Crystals of space group R3 screened for bulk modulus

The target is a bulk modulus of 169.4 GPa, within 6.0 GPa. The candidates are 12 crystals of space group R3. They are calculated one after the other with SevenNet-l3i5 in SevenNet. The volume per atom of every candidate has been calculated before. These values appear in the table.

\begin{tabular}{lr}
\hline
candidate & volume per atom (Å³) \\
\hline
Li2ZnCdF6 & 11.8 \\
HfZn2SiO6 & 10.5 \\
Nb3AlPtW3 & 16.7 \\
Sc3Al4GaO12 & 9.9 \\
Cd2BiSbO6 & 14.3 \\
Li2NbPO6 & 10.0 \\
AlB6Sb7 & 20.0 \\
Ti2FeNiO6 & 10.6 \\
Fe4Co3 & 11.6 \\
AlIn6Sb7 & 35.6 \\
TaNbAg2O6 & 12.7 \\
Zn6Se5S & 23.1 \\
\hline
\end{tabular}

Among crystals of space group R3, those with a larger volume per atom mostly have a lower bulk modulus. We use this trend to choose the next candidate.

1. The first candidate is Zn6Se5S. Its bulk modulus comes out at 59.2 GPa.
2. The value falls short. A smaller volume per atom should help, so Ti2FeNiO6 (10.6 Å³) is next. It gives 167.8 GPa.

This is within the tolerance. The search is complete.